The question is at which share of Rh replaced by V the lattice parameter a of Rh (fcc) reaches 3.8057 Å, within 0.0040 Å. I answer it with GFN1-xTB calculations in tblite 0.8.0. My calculations are restricted to the settings 0, 3.7, 6.25 and 12.5 %, so I cannot evaluate any value in between.

At 3.7 %, the first calculation yields 3.8187 Å.

The value is too high, but I do not yet know the direction. At 0 %, I obtain 3.8472 Å.

A straight line through the last two runs reaches the target at about 5.4 %. The nearest available setting is 6.25 %, which gives 3.7977 Å.

No available setting meets the tolerance. The target of 3.8057 Å lies between the results for 3.7 % and 6.25 %, which are neighbouring settings, but neither result is close enough. The closer of the two is 6.25 %, at 3.7977 Å. A straight line between the two results reaches 3.8057 Å at about 5.3 %.

All runs described so far are summarized below in the order in which I carried them out.

| share replaced (%) | a (Å) |
|---|---|
| 3.7 | 3.8187 |
| 0 | 3.8472 |
| 6.25 | 3.7977 |